Among 8 crystals that contain hydrogen, the aim is a band gap of 2.463 eV (tolerance 0.040 eV). Candidates are calculated one by one using r2SCAN+D3(BJ)-ATM in the unnamed plane-wave code. For each candidate, the formation energy is known from earlier calculations and is listed below.

\begin{tabular}{lrr}
\hline
candidate & structure & formation energy (eV/atom) \\
\hline
MgZnH4O4 & C2/m & -1.585 \\
ZnH10C10N2Cl4 & P2\_1/c & -0.357 \\
Ca2PH3O6 & P-62m & -2.144 \\
HC4NCl & P-1 & 0.064 \\
HC4BrN & P-1 & 0.121 \\
H16Se2C11 & P-1 & -0.078 \\
TeH4C9N2 & C2/m & 0.133 \\
InHO & Fddd & -0.892 \\
\hline
\end{tabular}

Guided by earlier results for crystals that contain hydrogen, in which the band gap is mostly smaller where the formation energy is higher, the search proceeds accordingly.

The search begins with InHO. Its calculated band gap is 2.621 eV.

Too high: the next candidate needs a higher formation energy. ZnH10C10N2Cl4, at -0.357 eV/atom, yields 2.457 eV.

After two runs, this crystal is identified as the one sought.